## Search among crystals that contain scandium for a target volume per atom

Target: volume per atom of 22.87 Å³ (tolerance 0.50 Å³). Candidates: 14 crystals that contain scandium. Method: r2SCAN, the unnamed code, one candidate per run. Known values of mean atomic mass for all candidates:

```
candidate    structure  mean atomic mass (u)
Sc3AlInN5           Cm                  34.7
Sc2FeGe2Sn4     I4/mmm                  85.1
ScHfTaO6        P4_2nm                  55.6
YSc4InN6            C2                  39.0
Sc2AsTe           R-3m                  73.1
ScTaN2        P6_3/mmc                  63.5
Sc5InN6           C2/m                  35.3
Sc2AlN3          P-3m1                  26.5
Sc3Ga2N5          Immm                  34.4
Sc3AlN4         I4/mmm                  27.2
LiSc2Rh        Heusler                  49.9
ScVN2             R-3m                  31.0
Sc3AlInN5          R3m                  34.7
ScTlS2        P6_3/mmc                  78.4
```

Earlier results for crystals that contain scandium show that those with a higher mean atomic mass mostly have a larger volume per atom. This guides the choice of candidates.

The first candidate is Sc3AlN4. Its volume per atom is 10.70 Å³.

Below target. A candidate with a higher mean atomic mass is taken: ScTlS2, mean atomic mass = 78.4 u, giving 23.21 Å³.

The crystal sought has been found, after two runs.